We look among 11 point defects in crystals that contain hafnium for one with a change in volume per atom of 1.161 %, to within 0.100 %. Each candidate is calculated separately with PBE+D3(BJ) in the unnamed plane-wave code. Earlier calculations give the following values of distance to the site's neighbours for the candidates:

\begin{tabular}{lrrr}
\hline
candidate & crystal structure & defect & mean distance to neighbours (Å) \\
\hline
Hf2Te2SeS & Cm & As-doped, cell of 36 atoms & 2.630 \\
ZrHf2Se6 & C2/m & Bi-doped, cell of 54 atoms & 3.033 \\
HfNbSnS6 & P3m1 & Ti-doped, cell of 36 atoms & 2.445 \\
Hf2SnSe6 & P-3m1 & N-doped, cell of 36 atoms & 2.067 \\
ZrHf3Se3S5 & Cm & Sc-doped, cell of 24 atoms & 2.600 \\
HfSeS & P3m1 & Bi-doped, +1.5\% biaxial strain in the (0001) plane, cell of 27 atoms & 2.960 \\
Hf2Sn2Se3S5 & Cm & As-doped, cell of 24 atoms & 2.669 \\
Hf3WSe8 & Pmm2 & Br-doped, cell of 24 atoms & 2.773 \\
HfSnS4 & P-3m1 & 25\% Sb & 2.600 \\
HfS2 & CdI2 type & Cl-doped, cell of 27 atoms & 2.672 \\
Hf3Se5S & P3m1 & As-doped, cell of 36 atoms & 2.645 \\
\hline
\end{tabular}

In earlier results for point defects in crystals that contain hafnium, candidates with a larger distance to the site's neighbours mostly showed a larger change in volume per atom. That trend guides the selection here.

1. The calculation for Sc-doped ZrHf3Se3S5, our first candidate, returns -1.149 %.
2. Since the value is too low, the next choice is Bi-doped HfSeS, whose distance to the site's neighbours of 2.960 Å is larger. It yields 1.098 %.

That result is within the tolerance, so this crystal is the one sought.